## Selection of a crystal from crystals of space group C2/m by its transverse speed of sound

We search among 13 crystals of space group C2/m for a crystal with a transverse speed of sound of 1.56 km/s, within 0.07 km/s. We calculate the transverse speed of sound for one candidate at a time with PBEsol in GPAW 26.7.0. The table below gives the mean nearest-neighbour distance of every candidate from earlier calculations.

| candidate | mean nearest-neighbour distance (Å) |
|---|---|
| Pb6SeS5 | 2.943 |
| AlGaS3 | 2.289 |
| Li2LuBiS4 | 2.678 |
| Na2LiY3S6 | 2.735 |
| NaLi2Y3S6 | 2.703 |
| AlInCu2O4 | 1.895 |
| K4NiPdAs4 | 2.735 |
| GeO2 | 1.900 |
| Nb2O5 | 1.842 |
| SiGe2 | 2.389 |
| TaAsP | 2.536 |
| SiGePb | 2.499 |
| Sr | 4.187 |

The choice of candidates follows a trend seen in earlier results for crystals of space group C2/m. In these, a larger mean nearest-neighbour distance usually comes with a lower transverse speed of sound.

We start with NaLi2Y3S6 and obtain a transverse speed of sound of 3.12 km/s. This is too high, so we turn to a crystal with a larger mean nearest-neighbour distance: Sr, with a mean nearest-neighbour distance of 4.187 Å, gives 1.57 km/s. The value matches the target of 1.56 km/s within the tolerance, so this crystal ends the search after two runs.